Calculations with PBE in Quantum ESPRESSO were run to find the biaxial strain in the (001) plane that brings the density of Pb3SeS2 (I4/mmm) to 7.425 g/cm³, within 0.020 g/cm³. At present, runs can be set up at 0, +0.8, +1.6 and +2.4 % only.

A first run at 0 % results in 7.543 g/cm³. It is known that stretching a crystal usually lowers its density. As the current value is too high, the next setting is +0.8 %, and it gives 7.439 g/cm³. With this, the search is complete after two runs.